This section records a search for the biaxial strain in the (001) plane that brings the density of Si (Ia-3) to 2.54 g/cm³, with a tolerance of 0.01 g/cm³. All runs use r2SCAN in VASP 6.6.1. Calculations are available only at the following settings: -2.4, -1.6, -0.8 and 0 %.

At -2.4 %, the first run yields 2.64 g/cm³.

It is known that stretching a crystal usually lowers its density. With the current value too high, the next run therefore uses -1.6 % and returns 2.61 g/cm³.

A linear estimate based on the last two runs gives about +0.27 %. Taking the nearest available setting, 0 %, the result is 2.54 g/cm³.

This is within the tolerance, and the search ends after three runs.